Calculations with PBEsol in VASP are used to find out at which strain along [001] under uniaxial stress the birefringence of SiO2 (rutile) equals 0.065, within 0.001. Only the following settings are available for runs: 0, +1, +2 and +3 %.

The run at 0 % comes first and gives 0.048.

An initial calculation at the limit of the range gave a value below the target. Only settings in one direction are therefore left, and +2 % follows with 0.062.

We moved in the right direction, but not far enough. The next run, at +3 %, gives 0.069.

No setting meets the target of 0.065. Its value lies between the results for the neighbouring settings +2 % and +3 %, but both miss the tolerance. The nearer one is +2 %, which gives 0.062. Interpolating linearly between them, the target would be reached at about +2.4 %.